# Selecting by Debye temperature among crystals that contain lead

Among 15 crystals that contain lead, I wanted to find one with a Debye temperature of 131.4 K, allowing 3.0 K. Rather than calculating all of them, I computed the Debye temperature with PET-OMAD-S in UPET 0.3.1 for one candidate after another. The table below gives the mean atomic mass of every candidate, which was known before the search began.

```
candidate,structure,mean atomic mass (u)
Pb3TeSe2,P-3m1,151
NaPb3,Cu3Au type,161
Ru4Si3Pb,R3,87
Pb2NCl,R-3m,116
Pb5SeS4,I4/mmm,124
CaPb3S4,Pm-3m,99
Ni3Pb2S2,R-3m,94
Ca3PbSe4,Pm-3m,80
SnPbSe2,R-3m,121
SnPb5Se2S4,C2/m,120
Si4Ge5Pb,I-4m2,68
SrPb3Se4,Pm-3m,128
CdPbS2,R-3m,96
Pd3Pb,Cu3Au type,132
SnPb2S3,P-3m1,105
```

Earlier results for crystals that contain lead show that those with a higher mean atomic mass mostly have a lower Debye temperature. I use this to guide the choice of the next candidate.

The first candidate is Ca3PbSe4, with a Debye temperature of 266.4 K.

Since the value exceeds the target, the next candidate should have a higher mean atomic mass. I chose Pb3TeSe2 (151 u) and obtained 181.2 K.

This is too high, so I turned to a crystal with a higher mean atomic mass: NaPb3, whose mean atomic mass is 161 u. It gives 130.5 K.

The search is over: this is the crystal that meets the target of 131.4 K.